The aim is to identify, among 15 crystals that contain hafnium, a crystal whose band gap is 2.585 eV within 0.200 eV. Candidates are calculated sequentially with PBEsol, using Quantum ESPRESSO 7.5. Before these calculations, all structures were relaxed with LDA.

The mean atomic mass of each candidate is already known and is listed below.

```
candidate	mean atomic mass (u)
HfTiNi2O6 (R3)	43.97
Hf5CN4 (R-3m)	96.05
Zr2Hf2C3N (R3m)	73.68
Hf5Nb3 (Pm)	146.40
HfSnO4 (Cmmm)	60.20
HfCrW2N2 (P4mm)	104.36
ZrHf2TiO8 (P-42m)	52.01
Hf2Mo2C3N (R3m)	74.87
HfO2 (rutile)	70.16
BaSrHfTiO6 (Pmm2)	54.73
Hf3SnO8 (P3m1)	65.18
Zr2HfS6 (P-3m1)	61.48
Sr2HfPbO6 (Amm2)	65.69
HfTa3Si4 (Pmma)	104.21
Hf2TeSO2 (P2_1)	91.44
```

Among crystals that contain hafnium, a higher mean atomic mass has in earlier results mostly gone with a smaller band gap, and the choice is made accordingly. For the first candidate, HfCrW2N2, the band gap comes out as 0.000 eV. With the value too low, the next choice is HfSnO4, whose mean atomic mass of 60.20 u is lower. The calculation gives 2.471 eV. The value is within the tolerance of the target, so this is the crystal that was looked for, and two runs were needed.